## Search among sheets that contain tantalum for a target work function

The question was which of 11 sheets that contain tantalum has a work function of 5.6 eV, within 0.1 eV. We calculated the work function for one candidate at a time with PBEsol in VASP. Each candidate's mean nearest-neighbour distance had been calculated earlier. These values are given below.

| candidate | mean nearest-neighbour distance (Å) |
|---|---|
| Ta2SiS2 | 2.4956 |
| ZrHfTaSe6 | 2.6168 |
| Ta2PbS6 | 2.5075 |
| TaNbSb2Se8 | 2.5869 |
| Ta2SeS3 | 2.4764 |
| TaNbTe4 | 2.7742 |
| TaNbAl2Te8 | 2.7587 |
| Ta2PdSe6 | 2.5184 |
| Ta3Br8 | 2.6045 |
| TaW2S6 | 2.4082 |
| Ta3SnS8 | 2.4696 |

For sheets that contain tantalum, earlier results indicated that the work function is mostly smaller where the mean nearest-neighbour distance is larger. The choice was guided by this. The first candidate was Ta3Br8, and its work function came out as 4.0 eV. Since the result was too low, we chose Ta3SnS8, with a smaller mean nearest-neighbour distance (2.4696 Å). Its result was 5.2 eV. Joining the last two results by a straight line gave a mean nearest-neighbour distance of about 2.4246 Å. We took TaW2S6, the nearest remaining candidate at 2.4082 Å, and got 5.8 eV. The search was closed after three runs without finding a suitable crystal. To reach 5.6 eV, the mean nearest-neighbour distance would have had to lie between 2.4082 Å and 2.4696 Å, going by the rule and the results obtained. The untried candidates all fell outside this range. The closest value recorded was 5.8 eV, for TaW2S6.